## The maximum zone-centre phonon frequency without LO shift across crystals that contain germanium and the crystal closest to a target

We search 9 crystals that contain germanium for a maximum zone-centre phonon frequency without LO shift of 900.73 cm⁻¹, within 20.00 cm⁻¹, calculating one candidate after another with MACE-MPA-0 in MACE. This table gives the known mean atomic mass for every candidate.

| candidate | mean atomic mass (u) |
|---|---|
| GeCO4 (P4/nbm) | 25 |
| Zr2HfGeS8 (C222) | 58 |
| ZrNbGe2O8 (P-4m2) | 38 |
| LiAg2Ge (Heusler) | 74 |
| GePb5C4 (R3m) | 116 |
| Si3Ge3P8 (Pm) | 39 |
| Be2Ge (antifluorite) | 30 |
| Ge2Sn2Pb3C3 (P3m1) | 104 |
| TiGeO4 (Cmmm) | 31 |

We can use what is known for crystals that contain germanium. In earlier results, those with a higher mean atomic mass mostly had a lower maximum zone-centre phonon frequency without LO shift, so that is how we pick.

Starting with TiGeO4, we get 772.78 cm⁻¹. Too low, which points to a lower mean atomic mass. GeCO4, at 25 u, gives 895.62 cm⁻¹. So this crystal is the one we were looking for.